Target: density of 10.16 g/cm³ for CoPd (WC type), within 0.01 g/cm³. Setting to vary: strain along [0001] under uniaxial stress. Calculations with PBE in Quantum ESPRESSO. The available settings are -1.5, -0.75, 0, +0.75 and +1.5 %. Nothing in between can be run.

First calculation at +1.5 % gives 10.13 g/cm³. The result is too low. From physics, stretching a crystal usually lowers its density. So the search goes to +0.75 %. It gives 10.17 g/cm³.

The result is within the tolerance. The search is finished after two runs. Interpolated: 10.16 g/cm³ exactly at about +0.938 %.